The goal is the pressure at which ZrMo2 (cubic Laves) has a phonon-limited resistivity at 300 K of 11.96 μΩ cm, to within 0.10 μΩ cm. Each run uses r2SCAN in the unnamed code. Only 0, 2.5, 5 and 10 GPa are open to calculation.

A first calculation at 0 GPa gives 13.10 μΩ cm.

The value from the first run is too high. That run used an extreme setting, so every remaining setting lies on one side. We try 2.5 GPa next and get 12.66 μΩ cm.

The linear estimate from the last two runs is about 6.5 GPa. We take 5 GPa, the nearest available, and obtain 12.29 μΩ cm.

The value is still short of the target, though moving the right way. The next run, at 10 GPa, gives 11.61 μΩ cm.

Result of the search: no setting fits. 11.96 μΩ cm sits between the values for the neighbours 5 GPa and 10 GPa, and both are too far off. The nearer is 5 GPa, at 12.29 μΩ cm. Joining the two results by a straight line gives about 7.4 GPa.